Tuning the lattice parameter b of ZrNb5N6 (Cmmm) through the pressure

Our aim is to find the pressure at which ZrNb5N6 (Cmmm) has a lattice parameter b of 13.53 Å, within 0.01 Å. To this end we carry out a series of PET-MAD-S 1.6 calculations in UPET. The calculations, however, can be carried out only at 0, 3, 6, 9 and 12 GPa, so any answer has to come from among these settings.

Starting at 0 GPa, we obtain 13.59 Å. We know that pressure usually shortens the lattice parameters. With the current value too high, this points us toward 6 GPa, and the run there gives 13.46 Å. Fitting a straight line to the last two points, we expect the target at about 2.8 GPa, so the next run is at 3 GPa, the nearest available setting. It yields 13.53 Å. The result therefore lies close enough to the target of 13.53 Å, and we stop after three runs.